The question is at which strain along [100] under uniaxial stress the volume per atom of Ga2TeS2 (I4_1md) reaches 25.356 Å³, within 0.050 Å³. I answer it with PBEsol calculations in VASP 6.6.1. The available runs cover -3, -1.5, 0, +1.5 and +3 %, with nothing in between.

My first run is at 0 %. It gives 25.121 Å³. At this point the result is too low, and stretching a crystal usually gives it more volume. That points to +3 %, and the run there gives 25.582 Å³.

Going by a straight line through the last two points, the target lies at about +1.5 %. So I take +1.5 %, the nearest setting, which gives 25.350 Å³. That result is close enough to 25.356 Å³, and the search ends after three runs.